We look for the biaxial strain in the (0001) plane at which TiMoN2 (P-3m1) has a mean nearest-neighbour distance of 2.1459 Å, within 0.0006 Å. The runs use r2SCAN in VASP. Admissible settings: 0, +0.5, +1 and +1.5 %. No intermediate values can be computed.

First run: 0 %, result 2.1381 Å. The last result is too low, and stretching a crystal usually moves its atoms apart. Accordingly, +0.5 % is tried next. It yields 2.1422 Å. A line through the last two points meets the target at about +0.95 %. The run at +1 %, the nearest setting, yields 2.1463 Å. This meets the target 2.1459 Å within the tolerance. The search ends, having taken three runs.